Which biaxial strain in the (0001) plane brings the strain normal to the plane of ZrMo2N3 (P-3m1) to 0.65 %, give or take 0.10 %? The answer comes from PBE calculations in VASP 6.6.1. Results are available for -2, -1, +1 and +2 %, and nowhere in between.

Starting at +2 % gives a value of -1.36 %. So far the result is too low, and a crystal that is stretched in a plane usually gets thinner across it. This points to -1 % as the next setting. It gives 0.70 %. With the target of 0.65 % met within the tolerance, the search ends. Between the runs, an interpolation places exactly 0.65 % at about -0.93 %.